Finding the biaxial strain in the (001) plane at which Mg4Te2SeS (P-42m) reaches a given in-plane stress

At which biaxial strain in the (001) plane does the in-plane stress of Mg4Te2SeS (P-42m) come to 0.232 GPa, to within 0.050 GPa? We answer this question with SCAN calculations in VASP. Runs may be carried out at -1, -0.5, +0.5 and +1 %, and at no other settings.

The first run, at -1 %, gives -0.492 GPa.

We know from physics that more stretching needs more tensile stress. With the present value too low, the appropriate next setting is +0.5 %, and the calculation there gives 0.232 GPa.

This lies within the tolerance of the target, and the search ends here after two runs.